**Adjusting the pressure to set the minimum direct gap of MgTa2O6 (P4_2/mnm)**

This search aims to find the pressure at which MgTa2O6 (P4_2/mnm) attains a minimum direct gap of 5.472 eV, to within 0.020 eV, using GLLB-SC calculations in GPAW 26.7.0. The crystal structures used here had been relaxed beforehand with a different method, PBEsol. Only the settings 0, 4, 8, 12 and 16 GPa were available for the calculations, and any answer must be drawn from them.

The first run, at 0 GPa, gives 5.321 eV. With the first run at a limit of the range and its value too low, the search could move in one direction only. It turned next to 4 GPa, and the result was 5.409 eV. Drawing a straight line through the last two results places the target near 6.9 GPa. The run at 8 GPa, the nearest possible setting, gives 5.483 eV. The result falls within the tolerance, which ends the search after three runs.